This search looks for the biaxial strain in the (001) plane at which ScTaAl2 (Pmn2_1) reaches a strain normal to the plane of 0.8 %, within 0.2 %. I ran the calculations with PBEsol in GPAW. Only the settings -2, -1, +1 and +2 % are open to me for calculations.

At +1 %, the first result was -1.0 %. The value so far is too low. Since a crystal that is stretched in a plane usually gets thinner across it, I moved to -2 %, which gave 1.9 %. A straight line through the last two runs reaches the target at about -0.9 %. The nearest available setting is -1 %, which gave 0.9 %. The result lies within the tolerance of the target, so no further runs are needed.